The task is to find the strain along [111] under uniaxial stress that brings the mean nearest-neighbour distance of In4Se3S (Pm-3m) to 2.8855 Å, within 0.0007 Å. Each run is a calculation with PBEsol in the unnamed code. Only the settings -1.5, 0, +1.5 and +3 % can be computed. Values between them are not available.

We begin at -1.5 %. The result is 2.8794 Å.

The current value is too low. We recall that stretching a crystal usually moves its atoms apart. This points to 0 % as the next setting, and the calculation gives 2.8815 Å.

A straight line through the last two runs reaches the target at about +2.9 %. The nearest available setting is +3 %. It gives 2.8874 Å.

A linear estimate from the last two results points to about +2.0 %. We take the closest setting, +1.5 %, and obtain 2.8840 Å.

The settings +1.5 % and +3 % are neighbours, and the target of 2.8855 Å lies between their results. Neither result is within the tolerance. The closest is +1.5 %, with 2.8840 Å. A straight line between the two results reaches the target at about +2.2 %.